Finding the biaxial strain in the (100) plane that gives Ca4SnPbO8 (P2/m) a chosen minimum direct gap

We want the minimum direct gap of Ca4SnPbO8 (P2/m) at 2.20 eV, within 0.01 eV. Calculations with PBE in SIESTA tell us which biaxial strain in the (100) plane achieves this. Before these calculations, we relax the crystal structures with r2SCAN. The answer has to come from a fixed set of settings, because runs are possible only at -3, -2, -1 and 0 %.

The first run, at −2 %, gives 2.24 eV. That is too high, and one run does not show which way to go, so we try 0 %. It gives 2.15 eV. A straight line through the last two runs reaches the target at about −1.1 %. The nearest available setting is −1 %, which gives 2.20 eV. That value lies close enough to the target, 2.20 eV, and we stop after three runs.